**Screening crystals of four elements by minimum direct gap**

Using HSE06 in VASP, I calculate the minimum direct gap of 14 crystals of four elements one at a time until one gives 5.852 eV within 0.200 eV. I used structures that had been relaxed beforehand with PBEsol. I already have the mean atomic mass for every candidate, as listed here.

| candidate | mean atomic mass (u) |
|---|---|
| SrTi2PbO6 (P4mm) | 48.7 |
| Mg2SeSO8 (Amm2) | 24.0 |
| Sr2VInO6 (Fm-3m) | 43.7 |
| YSc2InN4 (P4mm) | 43.7 |
| Ba2HfPbO6 (Fm-3m) | 75.6 |
| LaTaSi2O8 (I-4m2) | 42.0 |
| HfTiPb2S6 (Amm2) | 83.3 |
| BaSr2Zr3O9 (P-3m1) | 48.7 |
| Zn4Te2SeS (Cm) | 78.5 |
| MgSc2ZrO6 (P2_1/c) | 30.1 |
| Cs2LiInCl6 (R-3m) | 60.0 |
| Mg3Hg2SeS4 (R3m) | 68.1 |
| In2SiGeO7 (Cm) | 40.2 |
| ScInSeS (R3m) | 67.7 |

My choice was guided by earlier results for crystals of four elements. In these, a higher mean atomic mass mostly comes with a smaller minimum direct gap. For In2SiGeO7, the first candidate, I get 4.326 eV. Too low, so next comes Mg2SeSO8 with a lower mean atomic mass of 24.0 u, giving 5.747 eV. It matches the target of 5.852 eV, so the search ends with this crystal.